Our aim was to identify, among 13 crystals of space group R3m, a crystal with a Debye temperature of 686.2 K to within 20.0 K. Each candidate's Debye temperature was calculated in turn with PET-OMat-S in UPET.

The following table lists the candidates together with their mean atomic mass, known in advance.

```
candidate    mean atomic mass (u)
Ga3In4Sb7                  108.63
Be3Hg2Se3S2                 72.92
B4SbAsP2                    37.73
Ga5As4N                     66.23
Zr2Ti5C3N4                  36.70
Al4HgAs4Se                  68.72
AlCdSbS                     73.30
ZnBe3SeS3                   33.45
MnZnSeS                     57.84
Ga3InBAs5                   70.94
Zn4CdSe3S2                  67.50
ZrVWC2                      70.01
HfVMoC2                     69.88
```

Within crystals of space group R3m, earlier results show the mean atomic mass and the Debye temperature moving in opposite directions for the most part, with a higher mean atomic mass mostly meaning a lower Debye temperature, and this informed the order of the search.

Our starting point was Be3Hg2Se3S2, for which the calculation gave 271.5 K.

With the value below the target, we moved to Zr2Ti5C3N4, whose mean atomic mass of 36.70 u is lower, and found 784.5 K.

A straight line through the last two results puts the target at a mean atomic mass of about 43.64 u. Of the remaining candidates, B4SbAsP2 comes nearest with 37.73 u, and it gave 678.6 K.

That matches the target of 686.2 K, and the search was complete.